For a set of 11 crystals that contain barium, a candidate with a volume per atom of 32.700 Å³, within 0.800 Å³, was sought. The calculations were performed with GPAW and r2SCAN, one candidate at a time. The following table gives the known mean atomic mass for each candidate.

\begin{tabular}{lrr}
\hline
candidate & structure & mean atomic mass (u) \\
\hline
BaSr & P4/mmm & 112 \\
BaO2 & Pnma & 56 \\
BaFe2SnO6 & P4/mmm & 46 \\
BaHfGe2Cl & Cc & 99 \\
BaSrPb6 & Fm-3m & 184 \\
BaPd2BiAs & P4mm & 127 \\
BaSrZrHfO6 & F-43m & 59 \\
Ba2NbO4 & I4/mmm & 62 \\
Ba2ZnWO6 & Fm-3m & 62 \\
BaAl4 & I4/mmm & 49 \\
BaTaNO2 & P4/mmm & 73 \\
\hline
\end{tabular}

Among crystals that contain barium, a higher mean atomic mass has been found in earlier results to go mostly with a larger volume per atom, and the selection was guided accordingly.

The search was started with Ba2NbO4, giving 16.173 Å³. The result lay below the target. Accordingly, a candidate with a higher mean atomic mass was selected, namely BaHfGe2Cl (99 u), which gave 26.704 Å³. A straight line through the last two results put the target at a mean atomic mass of about 120 u. Of the candidates left, BaPd2BiAs came nearest, at 127 u, and gave 25.223 Å³. The result for BaPd2BiAs moved away from the target, contrary to the rule of thumb, which indicates that the mean atomic mass is not the only factor. The search was nevertheless continued. Since the value fell short of the target, BaSrPb6, with a higher mean atomic mass of 184 u, was calculated next, yielding 32.295 Å³. This crystal matches the target of 32.700 Å³ within the tolerance and was accordingly taken as the result of the search.